For NaV2O5 (Pmmn), we look for the pressure that gives a lattice parameter c of 3.793 Å (within 0.050 Å). Calculations with PBEsol in VASP will tell us. The available settings are 0, 3, 6 and 12 GPa. No values in between can be computed here.

Our starting point is 0 GPa. There the value is 4.844 Å. Physics tells us that pressure usually shortens the lattice parameters. The value is too high, so we step to 6 GPa. The result is 4.076 Å. The last step went the right way, but not far enough. So we go further, to 12 GPa. It gives 3.823 Å. That meets the tolerance. No further runs are needed.